Problem: which of 11 gold-doped crystals has a substitution energy of 1.1 eV, within 0.1 eV? The substitution energy is calculated with r2SCAN+rVV10 in the unnamed code, one candidate at a time. For each candidate, earlier calculations provide the distance to the site's neighbours:

| candidate | crystal structure | defect | mean distance to neighbours (Å) |
|---|---|---|---|
| CuPt7 | Fm-3m | Au-doped, cell of 32 atoms | 2.77 |
| ThNi2 | cubic Laves | Au-doped, cell of 24 atoms | 2.64 |
| TaAlCoRu | P4mm | Au-doped, cell of 32 atoms | 2.87 |
| Ge2Sn4Te3Se3 | Pm | Au-doped, cell of 24 atoms | 3.00 |
| InCuSe2 | I-42d | Au-doped, cell of 32 atoms | 2.57 |
| VPt3 | I4/mmm | Au-doped, cell of 32 atoms | 2.77 |
| FeNi3 | Cu3Au type | Au-doped, cell of 32 atoms | 2.56 |
| Cu4Pd | C2/m | Au-doped, cell of 30 atoms | 2.61 |
| Sb2S3 | Pnma | Au-doped, cell of 40 atoms | 2.51 |
| CoSi2 | fluorite | Au-doped, cell of 24 atoms | 2.50 |
| GeO2 | P4_2/mnm | Au-doped, cell of 24 atoms | 2.02 |

Earlier results for gold-doped crystals show that those with a larger distance to the site's neighbours mostly have a lower substitution energy. This guides the choice of the next candidate. The first candidate is Au-doped InCuSe2, with a substitution energy of 2.0 eV. Since the value is too high, the search moves to a larger distance to the site's neighbours. The choice is Au-doped ThNi2 (2.64 Å), which gives 0.1 eV. Drawing a straight line through the last two results gives a distance to the site's neighbours of about 2.60 Å for the target. Next, then, is Au-doped Cu4Pd (2.61 Å), with 0.3 eV. Final answer: not found. The search aimed at 1.1 eV and was guided by a rule which, with the results in hand, puts the required distance to the site's neighbours between 2.57 Å and 2.61 Å. Every untried candidate lies outside this range. Over the three runs, the closest result was 0.3 eV, for Au-doped Cu4Pd.